### Search for a target formation energy in a set of crystals of four elements

This brief records a search among 9 crystals of four elements for a formation energy of −3.158 eV/atom (tolerance 0.100 eV/atom). Each candidate is calculated in turn with ABINIT at the PBEsol level. Earlier calculations provide the volume per atom for every candidate, as given in the following table.

\begin{tabular}{lrr}
\hline
candidate & structure & volume per atom (Å³) \\
\hline
GaBiAsP & Pmm2 & 27.1 \\
K3Mo2ClO7 & P6\_3/mmc & 18.1 \\
KSrTi2O6 & P4/mmm & 11.9 \\
Sc2BiIO4 & P4/mmm & 18.9 \\
Sr2TiPbO6 & I4/m & 13.1 \\
Sr2TaAlO6 & R-3 & 11.7 \\
HfAl2MoO8 & Cm & 11.9 \\
AlGaInAs3 & Imm2 & 24.5 \\
HfSiGe2O8 & Immm & 9.8 \\
\hline
\end{tabular}

In earlier results for crystals of four elements, the volume per atom and the formation energy mostly rise together, so that a larger volume per atom tends to accompany a higher formation energy. This informs the choice of candidate.

The first candidate is AlGaInAs3, with a formation energy of −0.300 eV/atom.

The last value being too high, Sr2TaAlO6 follows, with a smaller volume per atom of 11.7 Å³. It returns −3.192 eV/atom.

This is the crystal that was sought, and the search ends here.